Using LAMMPS with rigid-ion Morse, we locate the biaxial strain in the (001) plane at which Si3GeO8 (Immm) reaches a mean nearest-neighbour distance of 1.803 Å to within 0.002 Å. The available settings are limited to -1.5, -0.75, 0, +0.75 and +1.5 %.

Our starting point is 0 %, with a result of 1.824 Å. So far the result is too high. From physics, stretching a crystal usually moves its atoms apart. This points to -1.5 %, and the run gives 1.803 Å. The result meets the target of 1.803 Å within the tolerance, so the search stops after two runs.